The aim is to find which of 12 crystals of space group Fm-3m has a degree of spin polarisation near the Fermi level of 16.36 %, within 3.00 %. The degree of spin polarisation near the Fermi level is calculated for one candidate at a time with PBE in GPAW. All structures used here had first been relaxed with PBEsol.

The following table gives the known mean atomic mass of each candidate.

| candidate | mean atomic mass (u) |
|---|---|
| Fe3Pd | 68 |
| Ba2TaRuO6 | 65 |
| K2AgRuF6 | 40 |
| Ba2CaOsO6 | 60 |
| Sr2CdOsO6 | 57 |
| SrRu2PbO6 | 59 |
| TaRuSn2O6 | 62 |
| K3CoF6 | 29 |
| Co3Pd | 71 |
| ReWPb2O6 | 88 |
| K2MoCl6 | 43 |
| ZrFeF6 | 33 |

The next candidate was chosen using a trend from earlier results for crystals of space group Fm-3m: a higher mean atomic mass mostly goes with a lower degree of spin polarisation near the Fermi level.

Starting with Fe3Pd, the calculated degree of spin polarisation near the Fermi level is 69.35 %.

Since the value is too high, the next candidate is ReWPb2O6, with a higher mean atomic mass of 88 u. Its result is 16.84 %.

This crystal meets the target within the tolerance, which ended the search after two runs.